At which biaxial strain in the (001) plane does the minimum direct gap of Al2InN3 (Cc) come to 3.226 eV, within 0.010 eV? Calculations with TASK in GPAW are used to answer this. The calculations used structures previously relaxed with PBEsol. Calculations are available only at the following settings: -2.25, -1.5, -0.75 and 0 %.

A first calculation at −2.25 % gives 3.373 eV. The first run used the extreme setting at one end of the available range, and its value was already too high. Only settings on one side of it could therefore bring the value down, and the next run used −1.5 %, which gave 3.306 eV. From a straight line through the two latest runs, the target lies at about −0.60 %. The nearest setting available is −0.75 %. It gives 3.223 eV. The result agrees with the target of 3.226 eV within the tolerance, so no further runs were made.